Using PBEsol in VASP, we look for the pressure at which the density of SnPbPF (Amm2) equals 7.30 g/cm³ to within 0.03 g/cm³. Keep in mind that calculations are available only at 0, 1, 2 and 4 GPa, so the answer has to be one of these settings.

At 0 GPa, the first calculation yields 7.00 g/cm³. So far the result is too low. Recall that pressure raises the density. Following that, we try 1 GPa next and obtain 7.17 g/cm³.

A linear estimate from the last two points puts the target near 1.8 GPa. We take the closest setting, 2 GPa, and obtain 7.32 g/cm³. This meets the target of 7.30 g/cm³ within the tolerance, so no further runs are needed.